For KCo2Hg9 (P6/mmm), we searched for the strain along [1-100] under uniaxial stress at which the density equals 10.82 g/cm³ to within 0.01 g/cm³, using PET-OMat-S as implemented in UPET. The setting can take only the values -2, -1, 0, +1 and +2 %, and no other values were available for the calculations.

The first run, at 0 %, gives 10.84 g/cm³.

Our value is too high. We know that stretching a crystal usually lowers its density, so the next setting to try is +1 %, and it yields 10.81 g/cm³.

This is within the tolerance, so the search is complete.

If one interpolates between the runs, 10.82 g/cm³ is reached exactly at roughly +0.67 %.